# The pressure needed for a given mean nearest-neighbour distance of Sr2HfTiO6 (P4/mmm)

Calculations with PET-OMat-S in UPET are used to find at which pressure the mean nearest-neighbour distance of Sr2HfTiO6 (P4/mmm) equals 2.101 Å, within 0.003 Å. Calculations are available only at 0, 5, 10 and 15 GPa.

At 0 GPa, the first calculation gives 2.153 Å.

So far the value is too high. It is known that pressure usually brings the atoms closer together, and this points to 5 GPa as the next setting. The calculation there gives 2.134 Å.

By a linear estimate from the last two runs, the target lies at about 13.7 GPa. The closest setting that can be used is 15 GPa, and it gives 2.101 Å.

This meets the target of 2.101 Å within the tolerance, which ends the search.